Which of 13 crystals of two elements has an effective hole mass of 0.699 mₑ, to within 0.090 mₑ? Candidates are calculated one after another with GLLB-SC in GPAW 26.7.0. All structures used here were previously relaxed with PBEsol. Previous calculations give the following values of the band gap for the candidates.

| candidate | structure | band gap (eV) |
|---|---|---|
| SnO2 | I4_1/amd | 3.861 |
| FeS2 | Pnnm | 1.746 |
| AlP | zinc blende | 2.767 |
| Si3Ge | Cm | 0.956 |
| CO2 | I-42d | 11.833 |
| AgCl | rock salt | 2.356 |
| CaF2 | fluorite | 13.046 |
| Li3Sb | P6_3/mmc | 1.306 |
| Cs3Bi | Fm-3m | 2.004 |
| SrSe | rock salt | 4.290 |
| Na2Te | antifluorite | 4.549 |
| Sn3N4 | I-43d | 1.258 |
| Li3Sb | Fm-3m | 1.658 |

The search is guided by earlier results for crystals of two elements: in these, a larger band gap is mostly accompanied by a larger effective hole mass.

1. The first candidate is Na2Te, whose effective hole mass comes out as 0.850 mₑ.
2. That is too high, so the next candidate has a smaller band gap: SnO2, at 3.861 eV. It gives 4.187 mₑ.
3. The result for SnO2 runs against the expected trend, moving away from the target. The band gap therefore offers only partial guidance, and the search continues. With the value too high, Si3Ge is chosen next for its smaller band gap of 0.956 eV. The calculation returns 0.205 mₑ.
4. A straight line through the last two results puts the target at a band gap of about 1.316 eV. Among the remaining candidates, Li3Sb (P6_3/mmc) comes nearest, with 1.306 eV, and it gives 0.493 mₑ.
5. With the value too low, FeS2 is chosen next for its larger band gap of 1.746 eV. The calculation returns 0.721 mₑ.

The result is within the tolerance, and the search ends with this crystal.